### Density of W3Mo (R-3m) as a function of biaxial strain in the (0001) plane

This section finds the biaxial strain in the (0001) plane giving W3Mo (R-3m) a density of 16.51 g/cm³, within 0.03 g/cm³, using EAM calculations in LAMMPS 22 Jul 2025. The data set contains runs at -1, 0, +1 and +2 % and at no other settings.

The search starts at 0 %, which gives 16.93 g/cm³. +2 % is chosen next. The value so far is too high, and stretching a crystal usually lowers its density. The run with +2 % gives 16.51 g/cm³. The result matches 16.51 g/cm³ within the tolerance. The search ends after two runs.